Finding, among crystals of four elements, a crystal that meets a required band gap

This section follows a search among 14 crystals of four elements for a band gap of 1.2 eV, within 0.1 eV, in which the candidates are calculated one at a time with r2SCAN in VASP 6.6.1. Before these calculations were made, the structures had been relaxed with a different method, PBEsol. The candidates are listed below together with their mean atomic mass, which is known already.

```
candidate     structure  mean atomic mass (u)
Bi2Sb2Te5Se          Cm                   138
Cs2RbKS6             Cm                    58
CoCu2SnS4          Fmm2                    54
AlInCu2Te4          I-4                    97
Hf2Nb2CrN5       I4/mmm                    66
Na2La2Ti3O10     I4/mmm                    37
Mn4FeRh7Si4       P-43m                    69
Ta2NbWC4            R3m                    86
In8Cu2AgAu         P422                   113
Al4CoNiPt2       P4/mmm                    77
BaCaZr2O6          Imm2                    46
ZrTiTa2Si4         Pmmm                    77
La2MnCoSi2        P-4m2                    75
YAlGaN3            P2_1                    38
```

Earlier results for crystals of four elements show that those with a higher mean atomic mass mostly have a smaller band gap. This guides the choice among the candidates. The first candidate is In8Cu2AgAu, whose band gap comes out as 0.0 eV. Since the result falls short of the target, we turn to a lower mean atomic mass and take Ta2NbWC4, with 86 u, which gives 0.0 eV. As the last result is too low, we move to Cs2RbKS6, whose mean atomic mass is lower at 58 u, and obtain 1.7 eV. Taking the last two results as lying on a straight line, one expects the target near a mean atomic mass of 66 u. We therefore calculate Hf2Nb2CrN5, whose mean atomic mass of 66 u is the closest left, and obtain 0.0 eV. Taken together, the results so far and the rule that guided the search place the wanted crystal at a mean atomic mass between 58 u and 66 u. None of the candidates not yet computed falls within that interval, so the search ends here without a match. The closest result was that of Cs2RbKS6, at 1.7 eV.